# Lattice parameter c of ZnGeN2 (R3m) as a function of pressure

Below, the pressure is varied for ZnGeN2 (R3m) until its lattice parameter c lies within 0.0200 Å of 15.6706 Å. The calculations were done in VASP with PBEsol. Results can be looked up for the settings 0, 3, 6 and 12 GPa, but not for any intermediate setting.

The first run, at 0 GPa, gives 15.7569 Å. The value so far is too high. Since pressure usually shortens the lattice parameters, the next run moves to 3 GPa, which gives 15.6638 Å. This is within the tolerance, so the search stops here.